# Solution: choosing among crystals that contain sulfur by maximum zone-centre phonon frequency without LO shift

Using r2SCAN in the unnamed code, we calculate the maximum zone-centre phonon frequency without LO shift of 15 crystals that contain sulfur one by one until we find a maximum zone-centre phonon frequency without LO shift of 551.57 cm⁻¹ within 10.00 cm⁻¹.

The volume per atom of every candidate is already known from previous calculations. The values are collected here:

\begin{tabular}{lrr}
\hline
candidate & structure & volume per atom (Å³) \\
\hline
GaAgSnS4 & I-4 & 24.281 \\
Zn3TeS2 & I-4m2 & 22.344 \\
ZnCd5Se3S3 & P3m1 & 26.035 \\
LiMg2InS4 & I-42m & 22.784 \\
Zn3CdSO3 & Pm & 14.870 \\
Cr2CdS4 & spinel & 19.423 \\
SnPb2S3 & Immm & 25.981 \\
BeSO4 & F-43m & 14.750 \\
YCuS2 & Pnma & 20.248 \\
Zn2Sn3S5 & I4/mmm & 22.293 \\
Cd4SeS3 & Pmm2 & 26.204 \\
Bi2SO2 & Pnnm & 18.060 \\
NaGaS2 & I-42d & 22.756 \\
ZrSO & P4/nmm & 13.778 \\
ZnCd3Se2S2 & Cmm2 & 25.448 \\
\hline
\end{tabular}

For crystals that contain sulfur, earlier results suggest a simple rule: a larger volume per atom usually means a lower maximum zone-centre phonon frequency without LO shift. We let this rule steer the search. The first calculation, for Zn2Sn3S5, gives 311.24 cm⁻¹. The result is below target, so Bi2SO2, with a smaller volume per atom of 18.060 Å³, is next. It gives 546.57 cm⁻¹. The search ends here, since this is the crystal we wanted.